The task is to find the biaxial strain in the (001) plane at which AgNbO3 (P4/mbm) has an in-plane stress of 6.5 GPa, give or take 0.7 GPa. We use PBEsol in Quantum ESPRESSO 7.5 and try one setting after another. Only -2, -1, +1 and +2 % are available as settings for the runs, and any answer must be chosen from among them.

The first run is made at +1 % and gives a value of 3.5 GPa. Because the current value is too low, we need to push it the other way. Here a basic physical fact helps: more stretching needs more tensile stress. Following it, we choose +2 % and obtain 6.7 GPa. The result lies within the tolerance, which means the search is finished. Reaching 6.5 GPa took two runs. By interpolating between our results, we find that exactly 6.5 GPa corresponds to about +1.94 %.